The candidates are 13 crystals of space group I4/mmm. The goal is a volume per atom of 11.87 Å³, within 0.30 Å³. Each candidate is calculated separately with PBE in SIESTA 5.4.2. The following table lists the mean atomic mass of the candidates, which is already known.

```
candidate	mean atomic mass (u)
Mg4CuO5	24.08
Y2Sc3N5	38.27
Y2Ga3N5	45.70
Co2PdSi6	43.64
HfCo2Si2	70.51
CaCu2Si2	44.67
Cu2PdH2	47.11
Mg3Cd2O5	37.77
Sr2PtS2O2	66.63
Ti2Pb3O7	69.11
Sr2IrS2O2	66.23
Sc2InN3	41.13
CaLa2Cu2O6	49.18
```

For crystals of space group I4/mmm, earlier results show a trend. Where the mean atomic mass is higher, the volume per atom is mostly larger. The choice of candidates follows this trend.

Y2Ga3N5 is calculated first. It gives 12.32 Å³.

This result is too high. The next candidate therefore has a lower mean atomic mass. It is Co2PdSi6, with a mean atomic mass of 43.64 u. Its result is 14.03 Å³.

For Co2PdSi6, the value went the wrong way. The mean atomic mass alone does not determine the result. The search goes on. Since the value is too high, the next crystal needs a lower mean atomic mass. Mg3Cd2O5 has a mean atomic mass of 37.77 u. Its calculated value is 11.68 Å³.

Its result matches the target of 11.87 Å³ within the tolerance. This crystal is the one sought.